We determine the biaxial strain in the (001) plane at which the volume per atom of SiGe (P2_1/m) reaches 22.996 Å³ within 0.080 Å³, using PBE calculations in GPAW. The accessible settings are limited to -2.4, -1.2, 0, +1.2 and +2.4 %.

Starting from 0 %, the result is 22.091 Å³.
The value so far is too low. Since stretching a crystal usually gives it more volume, the next run uses +1.2 % and gives 22.511 Å³.
The linear estimate from the last two runs is about +2.6 %. At +2.4 %, nearest to it, the result is 22.949 Å³.
This value is within the tolerance, and the search stops here after three runs.